For NiSi2 (fluorite), the strain along [111] under uniaxial stress was sought at which the density equalled 4.685 g/cm³ to within 0.004 g/cm³. The density was calculated with PBE using VASP 6.6.1. The calculations were restricted to -2, -1, 0, +1 and +2 %, and no other settings were available.

A first calculation was carried out at +1 % and gave 4.710 g/cm³. The current value was too high, and because stretching a crystal usually lowers its density, the search turned to the side this implied. At +2 % the result was 4.687 g/cm³. As this was within the tolerance, the search stopped at that point.